## The pressure required for a set lattice parameter a in Fe3CoNi2 (Pmmm)

The task is to determine the pressure that brings the lattice parameter a of Fe3CoNi2 (Pmmm) to 2.4820 Å, allowing a deviation of 0.0020 Å. Each run is a PBE calculation in VASP. Consider only 0, 2.5, 5 and 7.5 GPa, since runs at any other setting are not possible here.

The run at 2.5 GPa returns 2.5039 Å.

The value so far is too high. Since pressure usually shortens the lattice parameters, the next setting is 7.5 GPa. It gives 2.4819 Å.

The value is accepted. In total, two runs were made.

An interpolation between the calculated points places an exact 2.4820 Å at roughly 7.48 GPa.